### Maximum zone-centre phonon frequency without LO shift among crystals of three elements

Among 13 crystals of three elements, a crystal with a maximum zone-centre phonon frequency without LO shift within 20 cm⁻¹ of 466 cm⁻¹ is sought. Each candidate is calculated in turn with SevenNet-l3i5, using SevenNet.

The known mean atomic mass of the candidates is as follows.

\begin{tabular}{lrr}
\hline
candidate & structure & mean atomic mass (u) \\
\hline
Zr4GeO10 & R-3m & 39.8 \\
Al2PtRh & P4/mmm & 88.0 \\
CdCuO2 & R3m & 52.0 \\
K4ZnP2 & R-3m & 40.5 \\
MgHg3O4 & Pm & 86.3 \\
ScAlO3 & C2/m & 24.0 \\
Mn6AlIn & Pm-3 & 58.9 \\
LiSbF6 & R-3 & 30.3 \\
CdNi2Ru & Heusler & 82.7 \\
Ni3CuSn2 & P6/mmm & 79.5 \\
Nb7CrN8 & P-3m1 & 50.9 \\
Ca2Ge3O8 & C2/m & 32.8 \\
CuAsO & Pnma & 51.5 \\
\hline
\end{tabular}

Since earlier results for crystals of three elements mostly pair a higher mean atomic mass with a lower maximum zone-centre phonon frequency without LO shift, the candidates are chosen accordingly. The first candidate is Mn6AlIn, with a maximum zone-centre phonon frequency without LO shift of 408 cm⁻¹. The value is too low, so we turn to CuAsO, whose mean atomic mass is lower at 51.5 u. Its result is 579 cm⁻¹. Joining the last two results by a straight line gives about 56.4 u as the mean atomic mass for the target. CdCuO2, with 52.0 u, is nearest among those left and gives 447 cm⁻¹. This crystal satisfies the tolerance and is the one looked for, and the search concludes after three runs.